# Screening crystals of space group Pnma by volume per atom

The question here is which of 13 crystals of space group Pnma has a volume per atom of 12.4 Å³, within 0.7 Å³. We calculate the volume per atom for one candidate at a time, using PBEsol in the unnamed code. Below are the candidates together with their known mean atomic mass.

```
candidate,mean atomic mass (u)
MnNiGe,62.1
Rh2Si,78.0
Co2P,49.6
BaF2,58.4
Ca2Si,36.1
CoP,45.0
MnCoSi,47.3
IrGe,132.4
MnB,32.9
WGe2,109.7
Ga2Au,112.1
TiB,29.3
Cs2Se,114.9
```

Earlier results suggest a useful rule for crystals of space group Pnma: those with a higher mean atomic mass mostly have a larger volume per atom. The search followed this rule.

We start with WGe2, which gives 15.6 Å³. The result is above the target. We therefore pick Rh2Si, whose mean atomic mass is lower at 78.0 u, and obtain 13.0 Å³. This crystal therefore meets the requirement, which completes the search after two runs.